Which of 11 crystals of space group Cmcm has a maximum zone-centre phonon frequency without LO shift of 231.9 cm⁻¹, to within 30.0 cm⁻¹? Candidates are calculated one after another with MACE-MPA-0 in MACE. Previous calculations give the following values of the volume per atom for the candidates.

```
candidate  volume per atom (Å³)
NaMgPO3                    12.8
VCdO3                      17.0
ZrAl2O5                    11.6
SrCuSO                     19.3
CaCoSO                     16.3
LaBiTe3                    35.1
AlPtRu                     14.3
Ti2Ta                      17.5
ThFe2SiC                   14.1
Li2SeO4                    11.5
LiCuSi2                    15.7
```

In earlier results for crystals of space group Cmcm, those with a larger volume per atom have, for the most part, a lower maximum zone-centre phonon frequency without LO shift. The selection of candidates takes this into account. The initial calculation, for ZrAl2O5, returns 816.3 cm⁻¹. That is too high, so the next candidate has a larger volume per atom: SrCuSO, at 19.3 Å³. It gives 479.0 cm⁻¹. Too high, so LaBiTe3 is tried next, with a larger volume per atom of 35.1 Å³. Its result is 144.0 cm⁻¹. The search ends here without a match. Judging by the results obtained so far and by the rule that guided the search, the crystal sought should have a volume per atom between 19.3 Å³ and 35.1 Å³, yet none of the candidates not yet computed falls within that interval. The closest value found was that of LaBiTe3, at 144.0 cm⁻¹.